Target: an elastic constant C12 of 24.8 GPa, within 1.0 GPa, from a pool of 9 crystals of space group I-4m2. Each run covers one candidate, using LDA in CP2K 2026.2.

Known values of the formation energy, taken from earlier calculations, are given for all candidates in the table.

| candidate | formation energy (eV/atom) |
|---|---|
| Al2InSbP2 | −0.3107 |
| In2CuBiSe2 | −0.2041 |
| Al3AsP2 | −0.5850 |
| AlGa2As3 | −0.3853 |
| AlGa2P3 | −0.4971 |
| Al3P2N | −0.7787 |
| AlGa2N3 | −1.1229 |
| Al5As2P3 | −0.5752 |
| GaIn2Sb2P | −0.1290 |

Guiding the search is a trend seen earlier in crystals of space group I-4m2, whose members with a higher formation energy mostly show a lower elastic constant C12. For AlGa2As3, the first candidate, the result is 26.6 GPa. With the result too high, we turn to Al2InSbP2, which has a higher formation energy (−0.3107 eV/atom). Result: 29.4 GPa. Contrary to the rule of thumb, Al2InSbP2 moved further from the target. Formation energy alone does not decide the outcome, and we carry on. With the result too high, we turn to In2CuBiSe2, which has a higher formation energy (−0.2041 eV/atom). Result: 35.5 GPa. The rule of thumb fails for In2CuBiSe2, whose result moved away from the target. Formation energy is not everything, so we keep going. With the result too high, we turn to GaIn2Sb2P, which has a higher formation energy (−0.1290 eV/atom). Result: 25.3 GPa. With this result, the crystal that was looked for is found after four runs.